# Finding the strain along [100] under uniaxial stress that gives Al2Ga3InAs4P2 (P1) the wanted uniaxial stress

For Al2Ga3InAs4P2 (P1), we want the strain along [100] under uniaxial stress at which its uniaxial stress equals 1.0 GPa within 0.2 GPa. Runs with PET-OMat-S in UPET 0.3.1 settle this. Calculations were possible only at -2, -1, +1 and +2 %.

The search begins at -1 %, with a result of -1.0 GPa. The value so far is too low. Since more stretching needs more tensile stress, the next setting should lie on the side that corrects this, so we try +1 %, which gives 0.9 GPa. The result is within the tolerance, so the search is complete after two runs in total.